**Target density of Li2TaNbO6 (R3) and the corresponding biaxial strain in the (0001) plane**

At what biaxial strain in the (0001) plane does Li2TaNbO6 (R3) have a density of 5.78 g/cm³, within 0.01 g/cm³? This is determined by calculation, using PBE in VASP 6.6.1. Calculations can only be run at the following settings: 0, +1, +2 and +3 %.

At 0 % the result is 5.87 g/cm³. Because stretching a crystal usually lowers its density, a value that is too high points towards +1 %. That setting is run next and yields 5.79 g/cm³. This meets the target of 5.78 g/cm³ within tolerance. The search is complete after two runs.